**Selecting a crystal with a target minimum direct gap from crystals that contain gallium**

We searched 8 crystals that contain gallium for a crystal whose minimum direct gap equals 0.70 eV to within 0.05 eV, calculating one candidate at a time with LDA in VASP 6.6.1. All crystal structures had been relaxed with r2SCAN+D3(BJ) before these calculations. Known values of the mean atomic mass for all candidates were as follows.

| candidate | structure | mean atomic mass (u) |
|---|---|---|
| AlGa2BAs4 | Pmm2 | 60 |
| AlGa2BN4 | Pmm2 | 29 |
| GaIn3Se3S | P3m1 | 85 |
| Li3AlGa2Se3S3 | Cm | 43 |
| Ga5InSe6 | Cm | 78 |
| Ga4In2Se3S3 | Cm | 70 |
| Ga6In2Te3Se5 | P3m1 | 89 |
| Al2GaB3N6 | P-6m2 | 20 |

Candidates were selected using the trend found earlier for crystals that contain gallium: a higher mean atomic mass mostly came with a smaller minimum direct gap.

Starting with AlGa2BAs4, we obtained 1.01 eV. As the last result was too high, the search moved to a higher mean atomic mass and took Ga4In2Se3S3 (70 u), giving 0.78 eV. The straight line through the previous two results reached the target at a mean atomic mass of about 73 u. Among those left, Ga5InSe6 was nearest, at 78 u, and its result was 0.59 eV. No further candidate was calculated. Taken together, the results and the search rule indicated mean atomic mass between 70 u and 78 u for the wanted crystal, yet no untried candidate had a value there. Of all the results, that of Ga4In2Se3S3 came closest, with 0.78 eV.